The target is a minimum direct gap of 6.693 eV for SiO2 (P1), within 0.006 eV, and the variable to adjust is the biaxial strain in the (001) plane. Each run was a calculation with LDA in CP2K. All structures had first been relaxed with PBEsol, and these relaxed structures were then used for the calculations. In practice, runs were possible at the following settings and no others: -1, -0.5, 0, +0.5 and +1 %.

I started at 0 %, which gives 6.728 eV. Since this is too high and a single run gives no direction, a second run followed at -0.5 %, giving 6.759 eV.

A straight line through the last two runs reaches the target at about +0.56 %. The nearest available setting is +0.5 %, which gives 6.695 eV. This meets the target: at +0.5 % the value is 6.695 eV, after three runs in total.